Si7Ge5 (Cm) with the biaxial strain in the (001) plane varied to match a required mean nearest-neighbour distance

The exercise asked at which biaxial strain in the (001) plane the mean nearest-neighbour distance of Si7Ge5 (Cm) reached 2.378 Å, within 0.001 Å. Calculations with MACE-MPA-0 in MACE 0.3.16 were used to answer it. The available settings were -1, -0.5, 0, +0.5 and +1 %, and no calculations were made between or beyond them.

Starting at +0.5 %, we found 2.389 Å. At this stage the value was too high. It is known that stretching a crystal usually moves its atoms apart. The search therefore continued with -0.5 %, and the result was 2.382 Å. A straight line through the last two runs reached the target at about -1.07 %. The nearest available setting was -1 %, which gave 2.378 Å. This fell within the tolerance, so the search was complete after three runs.